The mean nearest-neighbour distance of Hf3Se2S4 (P-3m1) should reach 2.5979 Å, within 0.0010 Å. The biaxial strain in the (0001) plane needed for this is found by rev-vdW-DF2 calculations in CP2K. Results can be obtained for -1, 0, +1 and +2 %, but not for intermediate or other settings.

The first run, at 0 %, gives 2.5896 Å. The current value is too low, and stretching a crystal usually moves its atoms apart. The search therefore moves to +1 %, which yields 2.5974 Å. This lies within the tolerance, and the search is complete.